The pressure at which SiPbSb2 (R3m) has a volume per atom of 29.7 Å³ (tolerance 0.2 Å³) is determined from a series of rev-vdW-DF2 calculations with VASP 6.6.1. Calculations are available only at 0, 1, 2 and 4 GPa.

Starting at 2 GPa, the value obtained is 29.2 Å³. It is known that pressure lowers the volume per atom. As the value so far is too low, the search continued with 0 GPa. The result was 35.1 Å³.

With the target between the values at 0 GPa and 2 GPa, the next setting is 1 GPa, giving 29.8 Å³. The deviation from the target 29.7 Å³ is within the tolerance, so the search stops here. Interpolation between the runs puts the exact value of 29.7 Å³ at about 1.17 GPa.